Crystals that contain selenium: screening by volume per atom

The aim is to find which of 10 crystals that contain selenium has a volume per atom of 24.4 Å³, within 0.3 Å³. The volume per atom is calculated for one candidate at a time with SevenNet-l3i5 in SevenNet. The following table gives the known mean atomic mass of every candidate.

<table>
<tr><th>candidate</th><th>structure</th><th>mean atomic mass (u)</th></tr>
<tr><td>Zn2CdSe2S</td><td>P3m1</td><td>72.2</td></tr>
<tr><td>Na2LiGa3Se3S3</td><td>P31m</td><td>49.6</td></tr>
<tr><td>Ge8Te3Se2S3</td><td>C2/m</td><td>76.1</td></tr>
<tr><td>MgZn3Se4</td><td>R-3m</td><td>67.0</td></tr>
<tr><td>CrCuSe2</td><td>R3m</td><td>68.4</td></tr>
<tr><td>InAgSe</td><td>P4/mmm</td><td>100.6</td></tr>
<tr><td>HfTi2Pb3Se9</td><td>Cmmm</td><td>107.1</td></tr>
<tr><td>Zn2SeS</td><td>P-4m2</td><td>60.4</td></tr>
<tr><td>Sr2Zr2Se5S</td><td>Amm2</td><td>78.5</td></tr>
<tr><td>MgZn2Se3</td><td>P3m1</td><td>65.3</td></tr>
</table>

In selecting candidates, use was made of the observation that crystals that contain selenium with a higher mean atomic mass mostly have a larger volume per atom, according to earlier results.

The first candidate is MgZn3Se4, with a calculated volume per atom of 19.8 Å³.

This result is too low, so a crystal with a higher mean atomic mass is taken next: Sr2Zr2Se5S, with 78.5 u. It gives 27.7 Å³.

A linear estimate based on the two most recent results suggests a mean atomic mass near 73.7 u. Calculated next is Zn2CdSe2S, the nearest remaining at 72.2 u, giving 24.5 Å³.

Its value lies within the tolerance, and it is thus the crystal sought.